The target here is a mean nearest-neighbour distance of 2.262 Å for Sc2InN3 (C2/m), accepted within 0.001 Å. Runs at different values of the strain along [001] under uniaxial stress are calculated with PET-OMat-S in UPET until one meets it. Runs are available only at the following settings: -1.5, -0.75, 0, +0.75 and +1.5 %.

The search starts at +0.75 %, where the result is 2.260 Å. So far the value is too low. It is known that stretching a crystal usually moves its atoms apart, and this points to +1.5 % as the next setting. The run there returns 2.262 Å. This result is within the tolerance, so the search ends here.